For InCuSe2 (I-42d), the aim is to find the pressure at which the volume per atom comes to 24.58 Å³ within 0.04 Å³. Calculations with SevenNet-l3i5, carried out in SevenNet, settle the matter. It should be kept in mind that the available settings are restricted to 0, 0.5, 1 and 2 GPa, and no calculation can be performed between or beyond them.

The search opens with a run at 0 GPa, which gives 25.39 Å³. It is known that pressure lowers the volume per atom. With the current value too high, this fixes the side on which the search must continue, and the run with 1 GPa returned 24.96 Å³. On a linear estimate based on the last two runs the target lies at roughly 1.88 GPa. Of the settings available, 2 GPa comes closest, and there the result is 24.57 Å³. The result falls within the tolerance of the target, and the search is complete after three runs.